Among 12 crystals that contain magnesium, we look for one with a band gap of 0.430 eV, within 0.100 eV. The band gap is calculated for one candidate at a time with PBEsol in VASP 6.6.1. Here is the mean nearest-neighbour distance for each candidate, as found in earlier calculations.

| candidate | structure | mean nearest-neighbour distance (Å) |
|---|---|---|
| MgSn3O4 | P2_1/m | 2.1098 |
| MgTaNbO6 | P-42_1m | 1.9876 |
| Mg5CdO6 | P-6m2 | 2.0630 |
| Mg3CdH6F2 | Amm2 | 1.9383 |
| MgNb2O6 | P2_12_12 | 1.9160 |
| MgCd5Se6 | P3m1 | 2.6202 |
| MgNi3Si | Pm-3m | 2.2630 |
| Mg3Zn5Cd2Te10 | Pm | 2.6793 |
| RbMgBi | P4/nmm | 3.2404 |
| MgZn4CdS6 | C2 | 2.3462 |
| Mg3Zn2CdO6 | P31m | 1.9915 |
| Mg3ZnSe2S2 | P4/mmm | 2.6329 |

In earlier results for crystals that contain magnesium, the mean nearest-neighbour distance and the band gap have mostly moved in opposite directions, so that a larger mean nearest-neighbour distance meant a smaller band gap. The search follows this trend.

First in line is MgNb2O6, with a result of 2.869 eV.

To bring the value down toward the target, we take Mg3Zn5Cd2Te10, with a larger mean nearest-neighbour distance of 2.6793 Å. Its result is 1.120 eV.

The last result lies above the target, which calls for a larger mean nearest-neighbour distance. The candidate RbMgBi, at 3.2404 Å, yields 0.366 eV.

The target of 0.430 eV has now been reached closely enough, and this crystal ends the search after three runs.